The task was to identify which of 11 films that contain carbon has an ionisation energy of 4.90 eV within 0.07 eV. The ionisation energy was computed successively for individual candidates with PBE in GPAW. Earlier calculations provide the mean nearest-neighbour distance for all candidates, as summarised below.

```
candidate	crystal structure	film	mean nearest-neighbour distance (Å)
Si3SnC4(11-20)	P3m1	8.1 Å	1.8792
SrC2(110)	I4/mmm	5.8 Å	1.7668
Cs2PdC2(11-20)	P-3m1	11.5 Å	2.1667
HfC(110)	zinc blende	14.3 Å	2.1519
SiGe2C3(010)	Cm	6.4 Å	1.7175
Sc2SeC(11-20)	R-3m	3.5 Å	2.2194
In2CS(11-20)	R3m	7.7 Å	2.2587
GePb3C2(11-20)	P3m1	8.0 Å	2.3195
CO2(100)	P4_12_12	8.2 Å	1.3110
TiSiC2(11-20)	R3m	6.4 Å	1.8846
Ge3C(11-20)	P6_3mc	9.1 Å	2.1092
```

The choice of candidates was guided by earlier results for films that contain carbon, in which a larger mean nearest-neighbour distance mostly goes with a lower ionisation energy.

We began with HfC(110), for which the ionisation energy is 3.15 eV.

The value lies below the target. The next candidate, Si3SnC4(11-20), has a smaller mean nearest-neighbour distance of 1.8792 Å and gives 4.95 eV.

With the tolerance met, this crystal is identified as the one sought.